Which of the 13 crystals of four elements has a minimum direct gap of 3.697 eV, within 0.200 eV? To answer this, candidates were calculated one after another with HSE06 in VASP.

For reference, the previously calculated formation energy of each candidate is given in the table.

| candidate | formation energy (eV/atom) |
|---|---|
| Ba2TaBiO6 (C2/m) | −2.62 |
| ScInCu2S4 (P222_1) | −0.98 |
| Li2Ga2TeS3 (C2) | −1.02 |
| Cu2HgSnSe4 (I-4) | −0.39 |
| Li6PIO5 (F-43m) | −2.22 |
| MgAlNO (Pmc2_1) | −2.08 |
| SrCaSn2O6 (P4/mmm) | −2.23 |
| BaAgSeF (P4/nmm) | −2.23 |
| ZnAlSeN (R3m) | −0.66 |
| Ba2YTaO6 (C2/m) | −3.34 |
| YMgNO (P4/mmm) | −2.21 |
| MgSnAsP (I2_12_12_1) | −0.39 |
| InCdAsTe (R3m) | −0.43 |

For crystals of four elements, previous calculations indicate that those with a higher formation energy mostly have a smaller minimum direct gap, and the next candidate was chosen on this basis.

1. SrCaSn2O6 was calculated first, with a minimum direct gap of 3.436 eV.
2. The result lies below the target. The next candidate, Ba2TaBiO6, has a lower formation energy (−2.62 eV/atom) and gave 3.598 eV.

This crystal thus satisfies the target of 3.697 eV and concludes the search.